# Which biaxial strain in the (100) plane gives PtSnS4 (P2/m) the wanted band gap

I want to know at which biaxial strain in the (100) plane the band gap of PtSnS4 (P2/m) reaches 0.70 eV, within 0.01 eV. I answer this with LDA calculations in Quantum ESPRESSO. The crystal structures were relaxed beforehand with PBE+D3(BJ), not with the method used here. The available runs cover -1, -0.5, 0, +0.5 and +1 % and nothing in between.

My first calculation is at 0 %. It gives 0.59 eV. That is too low, and one run does not tell me which way to go, so I try -1 % next. It gives 0.70 eV. This result meets the target within the tolerance, and two runs were enough.